The aim is to find, among 11 crystals that contain aluminium, one whose minimum direct gap equals 2.18 eV within 0.10 eV. Candidates are calculated one at a time with G0W0@PBE, using VASP. All structures used here were relaxed beforehand with PBE.

The candidates and their known mean atomic mass are as follows.

```
candidate           mean atomic mass (u)
AlN (P6_3/mmc)                     20.49
AlAs (zinc blende)                 50.95
AlGa2InP4 (Pm)                     50.64
Al2GaInP4 (P-4m2)                  45.30
YAlIn2N4 (P3m1)                    50.19
YAlGaN3 (Cm)                       37.94
AlBN2 (Cm)                         16.45
Al3InAs4 (P-43m)                   61.93
Al3Ga3As2P4 (Pmm2)                 46.99
Al5GaN6 (P31m)                     24.06
YAlO3 (I4/mcm)                     32.78
```

Earlier results for crystals that contain aluminium link a higher mean atomic mass to a smaller minimum direct gap in most cases, and the candidates are chosen accordingly.

The first candidate is Al2GaInP4, with a calculated minimum direct gap of 2.30 eV. To lower the result, we select Al3Ga3As2P4, with a higher mean atomic mass of 46.99 u. Its value is 2.16 eV. With a result matching 2.18 eV, this crystal is the one sought, identified after two runs.